Which of the crystals that contain tantalum had the wanted minimum direct gap

The goal was to find, among 10 crystals that contain tantalum, a crystal with a minimum direct gap of 2.183 eV, give or take 0.070 eV. Candidates were calculated one by one with PBE in Quantum ESPRESSO. Earlier calculations had already given the mean nearest-neighbour distance of each candidate, as listed below.

\begin{tabular}{lr}
\hline
candidate & mean nearest-neighbour distance (Å) \\
\hline
TaAlO4 (I-4m2) & 1.948 \\
Ba2TaBiSe6 (Fm-3m) & 2.830 \\
Na2TaNbO6 (Pmm2) & 2.070 \\
LiTaO3 (cubic perovskite) & 2.144 \\
TaAlSn2O6 (P4/mmm) & 2.086 \\
LiTaO3 (Amm2) & 1.898 \\
Ca2TaInO6 (P4/mmm) & 2.137 \\
TaNbO5 (Pmn2\_1) & 1.887 \\
KNaTaNbO6 (Pmmm) & 2.165 \\
TaAlPb2O6 (P4/mmm) & 2.107 \\
\hline
\end{tabular}

For crystals that contain tantalum, earlier results suggested that a larger mean nearest-neighbour distance usually meant a smaller minimum direct gap, so the search followed that lead.

The first candidate was KNaTaNbO6, with a minimum direct gap of 1.893 eV. Since the value was below the target, TaAlSn2O6 was tried next, with a smaller mean nearest-neighbour distance of 2.086 Å. The result was 1.287 eV. The value for TaAlSn2O6 ended up further from the target, so the mean nearest-neighbour distance evidently did not settle everything. The search proceeded. With the result too low, the next pick was TaNbO5, whose mean nearest-neighbour distance was smaller at 1.887 Å. It gave 2.928 eV. Joining the last two results with a straight line suggested a mean nearest-neighbour distance near 1.977 Å. TaAlO4, at 1.948 Å, was the nearest remaining choice and gave 2.631 eV. Fitting a straight line to the two latest results gave a mean nearest-neighbour distance of about 2.040 Å. The nearest remaining candidate, Na2TaNbO6 with 2.070 Å, yielded 2.180 eV. This crystal met the target, and the search ended there.